At what pressure does Ag5Br4F (I4/mmm) attain a volume per atom of 22.354 Å³, to within 0.100 Å³? Calculations with r2SCAN in VASP 6.6.1 are used to answer this. Calculations are available only at the following settings: 0, 1.5, 3 and 6 GPa.

The first run, at 0 GPa, gives 23.705 Å³. The result up to this point is too high. Given that pressure lowers the volume per atom, the setting 1.5 GPa is examined next. It gives 22.961 Å³. Drawing a straight line through the two most recent points, one expects the target at roughly 2.7 GPa. The run at 3 GPa, the nearest available setting, gives 22.350 Å³. This agrees with the target of 22.354 Å³ within the tolerance, and the search ends after three runs.